The goal is a crystal with a maximum zone-centre phonon frequency without LO shift of 217.91 cm⁻¹, within 20.00 cm⁻¹, from a pool of 13 crystals that contain tungsten. Calculations with PET-OMAD-S, run in UPET, check the candidates one by one.

The mean atomic masses of all candidates are known from the start:

| candidate | structure | mean atomic mass (u) |
|---|---|---|
| MgWSe4 | P2/c | 87 |
| TaNbRuW | F-43m | 140 |
| TiCuRuW | P4mm | 99 |
| TiWH2O6 | R3 | 33 |
| Ta2WN3 | P-6 | 98 |
| TaAl6W | C2/m | 66 |
| HfTiWC3 | P3m1 | 74 |
| TaW3 | R-3m | 183 |
| ScWO4 | Cmmm | 49 |
| AlWO4 | Cmmm | 46 |
| ZrHfTa2W2 | Pmma | 167 |
| TiNbWSi6 | P2 | 55 |
| CsW2S6 | Fd-3m | 77 |

Within crystals that contain tungsten, earlier results link a higher mean atomic mass to a lower maximum zone-centre phonon frequency without LO shift in most cases. That link steers the choice.

Calculated first, ZrHfTa2W2 yields a maximum zone-centre phonon frequency without LO shift of 243.73 cm⁻¹.

The result is too high. Aiming lower, we pick a candidate with a higher mean atomic mass, namely TaW3 with 183 u, and obtain 207.50 cm⁻¹.

This is the crystal the search was looking for, found after two runs.